Question: which of 13 films with (110) faces has an ionisation energy of 5.29 eV, within 0.10 eV? The ionisation energy is calculated for one candidate at a time with HSE06 in VASP. The structures used here were first relaxed with PBE. Band gap of each candidate, from earlier calculations:

| candidate | crystal structure | film | band gap (eV) |
|---|---|---|---|
| HfSiO4(110) | F-43m | 5.9 Å | 6.13 |
| GaCuSe2(110) | I-42d | 6.0 Å | 1.64 |
| Sr3Ca6BiSb2P3(110) | – | 9 Å, Sb at the surface | 0.82 |
| InAs(110) | zinc blende | 10.9 Å | 1.18 |
| Al2AsP(110) | – | 8 Å, As at the surface | 1.89 |
| BP(110) | zinc blende | 8.0 Å | 1.41 |
| Ga2Ag2TeS3(110) | – | 8 Å, Te at the surface | 2.62 |
| Si7S12O2(110) | – | 14 Å, O at the surface | 4.31 |
| CdSe(110) | zinc blende | 13.1 Å | 2.00 |
| CdO(110) | zinc blende | 14.6 Å | 1.35 |
| AlSb(110) | zinc blende | 15.4 Å | 1.23 |
| Al2SbP(110) | – | 8 Å, Sb at the surface | 0.76 |
| ZnTe(110) | zinc blende | 6.5 Å | 2.46 |

The choice of candidate relies on earlier results for films with (110) faces, in which a larger band gap mostly came with a higher ionisation energy.

First candidate: Al2SbP(110), with an ionisation energy of 4.80 eV.

A larger band gap should raise the result. Candidate CdO(110) (1.35 eV) gives 6.55 eV.

The last two results, joined by a straight line, place the target near a band gap of 0.93 eV. Of the remaining candidates, Sr3Ca6BiSb2P3(110) (0.82 eV) is closest. Result 3.81 eV.

A straight line through the last two results puts the target at a band gap of about 1.11 eV. Nearest among those left: InAs(110) (1.18 eV), giving 5.24 eV.

This crystal meets the target within tolerance, found after four runs. End of search.